## The strain normal to the plane of Pb4Te2SeS (Pmm2) as a function of biaxial strain in the (001) plane

The target is a strain normal to the plane of -0.818 % for Pb4Te2SeS (Pmm2), within 0.100 %. We calculate with PBE in Quantum ESPRESSO to locate the biaxial strain in the (001) plane that gives it. Runs are available at -1.6, -0.8, +0.8 and +1.6 % and at no other setting.

The first run, at -0.8 %, gives 0.601 %. With the value too high, the study turns to the side that the physics favours, because a crystal that is stretched in a plane usually gets thinner across it. It runs +0.8 % and obtains -0.569 %. The change points the right way but falls short. We go on to +1.6 % and obtain -1.127 %. No available setting meets the tolerance. The neighbouring settings +0.8 % and +1.6 % bracket the target of -0.818 %, yet both miss it. Of the two, +0.8 % comes closest at -0.569 %. Linear interpolation places the target at about +1.16 %.

The table that follows summarizes the runs above, ordered as we make them.

| strain (%) | normal strain (%) |
|---|---|
| -0.8 | 0.601 |
| 0.8 | -0.569 |
| 1.6 | -1.127 |